Aim: find the pressure at which W3Mo5N8 (P-6m2) has a lattice parameter c of 22.7013 Å, within 0.0100 Å, using MACE-MPA-0 in MACE. We can run at 0, 5, 10 and 20 GPa only.

At 0 GPa, the first run gives 22.9843 Å. The value so far is too high. Since pressure usually shortens the lattice parameters, the next run uses 5 GPa, which gives 22.9114 Å. The linear estimate from the last two runs is about 19.4 GPa, so the next run is at 20 GPa, the nearest setting: 22.7054 Å. This meets the target of 22.7013 Å within tolerance, and no further runs are needed.

Below are all runs from this page, in the order they were made.

```
pressure (GPa)    c (Å)
0               22.9843
5               22.9114
20              22.7054
```